Finding the thickness of a film with (0001) faces at which LiNbO3 (R-3) reaches a target minimum direct gap

For LiNbO3 (R-3), which thickness of a film with (0001) faces brings the minimum direct gap to 4.078 eV? We accept a result within 0.005 eV. Calculations are done with PBEsol, using VASP. The setting is limited to a fixed set. It can take 4.7, 9.5, 14.2 and 18.9 Å, and nothing in between.

First run: 14.2 Å. Result: 3.974 eV. The value is too low. We do not yet know the direction, so we try 9.5 Å. This gives 4.036 eV.

Not far enough yet. The next run goes on to 4.7 Å. It gives 4.078 eV. That is close enough to 4.078 eV. We stop here.